## Which biaxial strain in the (100) plane gives the in-plane stress we want for Sb2Se3 (Pnma)

Goal: find the biaxial strain in the (100) plane that brings the in-plane stress of Sb2Se3 (Pnma) to −0.7 GPa, give or take 0.2 GPa. Method: LDA, code: CP2K 2026.2. Only -2, -1, +1 and +2 % are available as settings for a run.

We start at −2 % and get −1.7 GPa.

Our last value was too low, and since more stretching needs more tensile stress, we know where to look next. The run at −1 % gives −0.8 GPa. The result lies within the tolerance, and we stop the search at this point.